To find the biaxial strain in the (001) plane at which AlP (zinc blende) has a minimum direct gap of 2.982 eV within 0.009 eV, runs at several settings are calculated with PBEsol in GPAW 26.7.0. Calculations are available only at -1, -0.5, 0, +0.5 and +1 %.

At 0 %, the first calculation gives 3.125 eV. That is too high. To find out which way the value moves, a second run is made at -1 %, and it gives 3.171 eV. Going the other way, the next run is at +0.5 %, which gives 3.053 eV. Drawing a straight line through the last two results puts the target near +1.40 %. The run is made at +1 %, the nearest available setting, and gives 2.981 eV. The target is reached within the tolerance, and the search finishes here.